Sought is the pressure at which SrSnS3 (R3m) has a density of 4.465 g/cm³ (within 0.020 g/cm³). Calculations with rev-vdW-DF2 in CP2K are used for this. No settings other than 0, 1.5, 3, 4.5 and 6 GPa are accessible for the runs.

A starting run at 0 GPa yields 4.057 g/cm³. Because pressure raises the density, a value that is too low indicates on which side the next setting should lie. The setting 3 GPa was taken and yielded 4.271 g/cm³. The last two runs are joined by a straight line, which meets the target at about 5.7 GPa. The nearest setting, 6 GPa, gives 4.453 g/cm³. Since the tolerance is satisfied, the search stops at this point, after three runs.

The runs described in this section are listed below in chronological order.

| pressure (GPa) | density (g/cm³) |
|---|---|
| 0 | 4.057 |
| 3 | 4.271 |
| 6 | 4.453 |